This page tracks a search: what biaxial strain in the (10-10) plane brings the minimum optical phonon frequency of AlCuO2 (P6_3/mmc) to 79.3 cm⁻¹, to within 0.7 cm⁻¹? The calculations use r2SCAN in the unnamed code. The workflow accepts only -0.8, 0, +0.8 and +1.6 % as settings, so the answer has to come from this list.

At 0 %, the first calculation yields 77.2 cm⁻¹.

This is too low, and one run does not show which way to go, so we try +1.6 % next. It gives 83.8 cm⁻¹.

A straight line through the last two runs reaches the target at about +0.51 %. The nearest available setting is +0.8 %, which gives 80.8 cm⁻¹.

Our runs at 0 % and +0.8 % enclose 79.3 cm⁻¹, but both miss it by more than the tolerance, and no setting lies between them. We therefore report +0.8 % as the closest, with 80.8 cm⁻¹. A linear estimate places 79.3 cm⁻¹ at about +0.47 %.

The table below lists every run described above, in the order we made them.

\begin{tabular}{lr}
\hline
strain (\%) & min. optical phonon at Γ (cm⁻¹) \\
\hline
0 & 77.2 \\
1.6 & 83.8 \\
0.8 & 80.8 \\
\hline
\end{tabular}